## The biaxial strain in the (0001) plane required for a chosen Fermi velocity in Ge2PbC (P3m1)

We wish to determine the biaxial strain in the (0001) plane for which Ge2PbC (P3m1) has a Fermi velocity of 5.834 ×10⁵ m/s, allowing a tolerance of 0.010 ×10⁵ m/s. Each trial is a calculation with rev-vdW-DF2, carried out in VASP. The search is restricted to the settings at which runs can be performed, namely -3, -2, -1 and 0 %.

Starting at 0 %, we obtain 5.540 ×10⁵ m/s. The first run was placed at one end of the range of settings, and its result came out too low. Only settings on one side are left to try, so the search moves to −1 %, which gives 5.551 ×10⁵ m/s.

The change was in the right sense but too small. The next run is therefore made further on, at −3 %, and gives 5.836 ×10⁵ m/s. This lies within the tolerance of the target, and the search ends here after three runs.